# Matching a target density within crystals of space group Cmmm

Our aim is a crystal with a density of 5.33 g/cm³, within 0.20 g/cm³, among 12 crystals of space group Cmmm. We calculate candidates one after the other with RPBE in SIESTA. The table below lists the mean atomic mass of each candidate, which is already known.

```
candidate   mean atomic mass (u)
TiTaAl6                       49
MgMnF4                        26
W2MoO9                        51
InBiF4                        67
TiTaO4                        49
ZrHfCo4Si4                    62
TiNbO4                        34
Co3Cu                         60
HfNbCo4Si4                    62
SrCu2O3                       44
WMo3O8                        50
RhIrO4                        60
```

The search relies on earlier results for crystals of space group Cmmm, in which a higher mean atomic mass mostly comes with a higher density.

Our first calculation, for MgMnF4, yields a density of 3.32 g/cm³.

To bring the value up, we take SrCu2O3, a crystal with a higher mean atomic mass of 44 u. The result is 5.04 g/cm³.

The result is too low, so we move to a crystal with a higher mean atomic mass: TiTaAl6, with 49 u. It gives 5.05 g/cm³.

The last value lies below the target, so the next candidate needs a higher mean atomic mass. We choose W2MoO9 (51 u), which gives 5.43 g/cm³.

The result identifies this crystal as the one sought, which completes the search.